Dependence of the density of SiGe2 (Imm2) on pressure

We sought the pressure at which the density of SiGe2 (Imm2) reaches 4.49 g/cm³, within 0.02 g/cm³, using PBEsol calculations in GPAW. Only the settings 0, 2, 4 and 8 GPa can be computed.

The initial run at 8 GPa resulted in 4.76 g/cm³. So far the result is too high. It is known that pressure raises the density. The search therefore moves to 4 GPa. There the value is 4.58 g/cm³. The last two runs define a straight line that meets the target at roughly 2.0 GPa. The nearest setting we could use was 2 GPa, and it gave 4.48 g/cm³. This lies within the tolerance of the target value. No further runs are needed.